This record follows a search for the pressure that brings the lattice parameter a of CaZn2P2 (P-3m1) to 3.88 Å, within 0.01 Å. All runs used LDA in CP2K. Results can be looked up for the settings 0, 5, 10 and 20 GPa, but not for any intermediate setting.

A first calculation at 0 GPa yields 3.95 Å. At this point the result is too high. It is known that pressure usually shortens the lattice parameters. The search therefore continues with 5 GPa, and the value becomes 3.89 Å. Since this is within the tolerance, the search is complete.